To find the strain along [11-20] under uniaxial stress that gives Al2InN3 (P3m1) a band gap of 2.17 eV (within 0.01 eV), I ran a series of GLLB-SC calculations in GPAW 26.7.0. The atomic positions and cell shapes were taken from a prior PBE relaxation. Runs can be set up at 0, +1, +2 and +3 %, but not at any setting other than these.

I started at 0 %, which gives 2.23 eV.

At an end of the range, the first value was too high. There is nothing further out to try, so the search steps inward to +1 %, where the value is 2.20 eV.

The linear estimate from the last two runs is about +2.0 %. The nearest setting I can use is +2 %, and it gives 2.17 eV.

That counts as a match for the target, and the search is finished after three runs.